At what share of Mg replaced by Zn does the density of Mg2SeS (I-42d) come to 3.932 g/cm³, within 0.100 g/cm³? I answered this with PET-OMAD-S calculations in UPET 0.3.1. The calculations were limited to the settings 0, 25, 50, 75 and 100 %. Any answer therefore refers to one of these values rather than to a point in between.

I started at 0 %, which gives 2.731 g/cm³. The first run used the setting at one end of the available range, and the value it gave was too low. This meant that only the settings on one side of it were left to try, so the next run used 25 %, which gave 3.201 g/cm³. A linear estimate based on the last two runs gives about 64 %. The nearest available setting is 75 %, and there the result is 4.257 g/cm³. The last two runs, joined by a straight line, point to about 60 %. At 50 %, the closest setting to that, the value is 3.710 g/cm³. Although 3.932 g/cm³ falls between the results for the adjacent settings 50 % and 75 %, neither result is within the tolerance, so no suitable setting was found. The best available is 50 %, which gives 3.710 g/cm³. A linear estimate between the two places the target at about 60 %.